# Biaxial strain in the (0001) plane and the mean nearest-neighbour distance of AlIn2Sb2As (P3m1)

We seek the biaxial strain in the (0001) plane at which AlIn2Sb2As (P3m1) has a mean nearest-neighbour distance of 2.6582 Å, within 0.0020 Å. The answer comes from PBEsol calculations in GPAW 26.7.0. We can compute results at -1.2, 0, +1.2 and +2.4 %, and at no other setting.

The first run, at 0 %, gives 2.6335 Å. The current result is too low. Because stretching a crystal usually moves its atoms apart, the search turned to +1.2 %, which gave 2.6461 Å. By a linear estimate from the last two runs, the target lies near +2.4 %. The closest setting is +2.4 %. Its result is 2.6592 Å. The value falls within the tolerance. The search took three runs in all.

The following table gives every run, in the order of calculation.

| strain (%) | mean nearest-neighbour distance (Å) |
|---|---|
| 0 | 2.6335 |
| 1.2 | 2.6461 |
| 2.4 | 2.6592 |